A search among crystals that contain gallium for a prescribed volume per atom

For 11 crystals that contain gallium, the volume per atom is computed candidate by candidate with PET-MAD-S 1.6 in UPET until one reaches 12.2 Å³ within 0.7 Å³. The candidates and their known mean atomic mass:

```
candidate           mean atomic mass (u)
VGaPb2O6 (P4/mmm)                   63.1
ScGaN2 (P2/m)                       35.7
Ga6Sb3As2P (Pm)                     80.4
GaAlAs2 (P4/mmm)                    61.6
YSc2GaN4 (I-4m2)                    38.1
Sc3GaN4 (Pmmm)                      32.6
Al2GaAu3Te6 (Cm)                   123.3
AlGa2N3 (P-3m1)                     34.7
Li2AlGaO4 (C2/m)                    21.8
ScAl5Ga2N8 (P-42m)                  27.0
GaAuAsP (Pm)                        93.1
```

Among crystals that contain gallium, previous calculations indicate that those with a higher mean atomic mass mostly have a larger volume per atom, which is used to select the next candidate. The first candidate, Al2GaAu3Te6, gives a volume per atom of 30.7 Å³. This is above the target, so the next candidate has a lower mean atomic mass: ScGaN2, with a mean atomic mass of 35.7 u. It gives 10.4 Å³. The last two points, taken as linear, give a mean atomic mass of about 43.5 u for the target. The nearest remaining candidate, YSc2GaN4 with 38.1 u, gives 11.9 Å³. YSc2GaN4 meets the target with 11.9 Å³ (target 12.2 Å³), after three runs.